### Search over strain along [0001] under uniaxial stress for a target mean nearest-neighbour distance in Al3AsPN (P3m1)

We search for the strain along [0001] under uniaxial stress at which the mean nearest-neighbour distance of Al3AsPN (P3m1) reaches 2.1590 Å within 0.0006 Å, computing each run with PBE+D3 in GPAW. We restrict the calculations to the settings -1.5, -0.75, 0, +0.75 and +1.5 %, since the setup admits no others.

At 0 %, the first calculation yields 2.1550 Å.

So far the value is too low. We know that stretching a crystal usually moves its atoms apart. The next run therefore uses +0.75 % and returns 2.1575 Å.

From a linear estimate through the last two points, the target lies at about +1.20 %. At the nearest setting, +1.5 %, we find 2.1606 Å.

The search ends without a match. Settings +0.75 % and +1.5 % sit next to each other and their results enclose 2.1590 Å, yet both miss the tolerance. The nearer one is +0.75 % at 2.1575 Å. Interpolating linearly between them gives roughly +1.11 %.